# Choosing one of the crystals of space group R3m that contain sulfur by its shear modulus

In this part I wanted to find out which of 10 crystals of space group R3m that contain sulfur has a shear modulus of 16 GPa, within 1 GPa. I calculated the shear modulus for one candidate at a time with PET-OMat-S+D3(BJ) in UPET.

Earlier calculations give the formation energy for every candidate. I list them below.

```
candidate	formation energy (eV/atom)
Mo2TeSeS2	-0.7133
Bi2Sb2Se3S3	-0.3508
Cd4Te2SeS	-0.4541
Zn3BeSeS3	-0.8545
Mg5TeSe2S2	-1.2227
TaCu3SeS3	-0.5705
In4Se3S	-0.5130
Zn5Te3S2	-0.5126
InSbTe2S	-0.2284
MoTeS	-0.6029
```

For crystals of space group R3m that contain sulfur, earlier results suggest that the shear modulus is mostly lower when the formation energy is higher. I used this rule to pick candidates.

1. For MoTeS, the first candidate, I got a shear modulus of 35 GPa.
2. To bring the result down, I went to InSbTe2S, which has a higher formation energy (−0.2284 eV/atom). Its result was 7 GPa.
3. Using the last two results for a linear estimate, I expected the target at a formation energy of about −0.3488 eV/atom. Among the remaining crystals, Bi2Sb2Se3S3 with −0.3508 eV/atom was the nearest, and its result was 17 GPa.

So the answer is Bi2Sb2Se3S3, with 17 GPa. This took three runs.